This part of the work searches over biaxial strain in the (11-20) plane for InN (wurtzite) until its strain normal to the plane matches 0.5 % to within 0.1 %, using PBEsol calculations in VASP 6.6.1. We can carry out the calculations at -1, -0.5, +0.5 and +1 %, and at no other settings.

At +1 %, the starting point, the result is -0.9 %. Our current value is too low, and a crystal that is stretched in a plane usually gets thinner across it. That tells us which side to search, so the next setting was +0.5 %, giving -0.5 %.

Since the last step was in the right direction but too short, we pushed on to -0.5 %, which gives 0.5 %. With that inside the tolerance, we can stop. The search used three runs altogether.